# Sc3InN4 (P2_1/m): strain along [100] under uniaxial stress required for a given volume per atom

We look for the strain along [100] under uniaxial stress at which Sc3InN4 (P2_1/m) has a volume per atom of 11.617 Å³, within 0.009 Å³. The runs use SevenNet-l3i5+D3(BJ) in SevenNet. Runs can be carried out at -1.5, -0.75, 0, +0.75 and +1.5 % and at no other setting.

The first run, at -0.75 %, gives 11.572 Å³.
The value so far is too low. Since stretching a crystal usually gives it more volume, the next run uses +0.75 %. It gives 11.662 Å³.
The linear estimate from the last two runs is about 0.00 %. The next run is at the nearest setting, 0 %, and gives 11.616 Å³.
The tolerance is met, so no further run is needed.